Among 10 films with (010) faces, we seek one whose maximum atomic spin moment is 0.76 μB, to within 0.10 μB. Each candidate is calculated in turn with PBE, using Quantum ESPRESSO.

The mean nearest-neighbour distance of each candidate is known from earlier calculations and is listed in the following table.

```
candidate       crystal structure                     film  mean nearest-neighbour distance (Å)
CoNiCu(010)                  Imm2                    7.2 Å                                2.445
TiRuO4(010)                  Cmmm                    6.7 Å                                1.892
VBiN2F2(010)                 Cmmm                    3.8 Å                                1.993
Ni2Pt(010)                 P2_1/m                    5.3 Å                                2.460
CoCu3Ag(010)                 Imm2                    7.3 Å                                2.537
Na2MnCl4(010)                Pbam                   12.0 Å                                2.586
TiTaO4(010)                  Cmmm                   10.2 Å                                1.966
MnFeCo2(010)                 Immm                    6.1 Å                                2.430
CoNiPt(010)                  Imm2                    5.4 Å                                2.514
Ti2Fe3Co5(010)                  –  10 Å, Ti at the surface                                2.428
```

For films with (010) faces, earlier results indicate that the maximum atomic spin moment is mostly larger where the mean nearest-neighbour distance is larger. The choice of candidate is guided accordingly.

1. We begin with CoNiPt(010), for which the calculation gives 2.04 μB.
2. The result exceeds the target. We therefore turn to Ti2Fe3Co5(010), whose mean nearest-neighbour distance is smaller at 2.428 Å, and obtain 2.68 μB.
3. Contrary to the guide, the value for Ti2Fe3Co5(010) departs from the target. The mean nearest-neighbour distance does not account for everything, and the search is continued. Since the value is too high, the next candidate should have a smaller mean nearest-neighbour distance. We choose VBiN2F2(010) (1.993 Å), which gives 0.75 μB.

The result matches the target of 0.76 μB within the tolerance, so this is the crystal we were looking for.